The aim here is to find the pressure at which WTeO6 (P4/mmm) has a mean nearest-neighbour distance of 1.850 Å, give or take 0.002 Å, using calculations with LDA in VASP 6.6.1. Only certain settings are open to the calculations here, namely 0, 5, 10 and 15 GPa.

Starting at 0 GPa, we obtain 1.888 Å. At this point the value is too high. It is well established that pressure usually brings the atoms closer together, so 10 GPa is the sensible next step. It gives 1.860 Å. The linear estimate from the two latest runs is about 13.6 GPa. Running at 15 GPa, the nearest possible setting, gives 1.849 Å. That is within the tolerance, so the search stops here.